Calculations with PBE in FLEUR, one candidate at a time, are to find which of 14 crystals that contain lithium has a band gap of 1.7 eV within 0.1 eV. All structures used here had previously been relaxed with PBEsol. For all candidates, the mean atomic mass is known in advance:

```
candidate             mean atomic mass (u)
Cs2LiAsBr6 (P4/mmm)                     83
LiAgF2 (P6_3/mmc)                       38
Li6HS2Cl (C2)                           14
Li3Ni (P6_3/mmc)                        20
LiInO2 (R-3m)                           38
Li3As (P6/mmm)                          24
Li2InPt (F-43m)                         81
LiSbTeO (R3m)                           68
SrLi4Se2Br2 (P4/mmm)                    48
SrLiAl (P6_3/mmc)                       41
LiAuSe (P6_3/mmc)                       94
Li3Bi (Fm-3m)                           57
LiGdSe2 (R-3m)                          81
Li5BrCl4 (R-3m)                         26
```

Among crystals that contain lithium, a higher mean atomic mass has mostly come with a smaller band gap in earlier results, which guides the selection. The search starts with Li6HS2Cl, which gives 3.3 eV. Since the result lies above the target, the next candidate should have a higher mean atomic mass. The choice is SrLiAl (41 u), giving 0.0 eV. A linear estimate from the last two results places the target near a mean atomic mass of 27 u. The closest remaining candidate is Li5BrCl4 (26 u), which gives 5.3 eV. Too high. Moving to a higher mean atomic mass, the next candidate is LiAgF2 (38 u), which gives 1.7 eV. This crystal is therefore the one sought, found after four runs.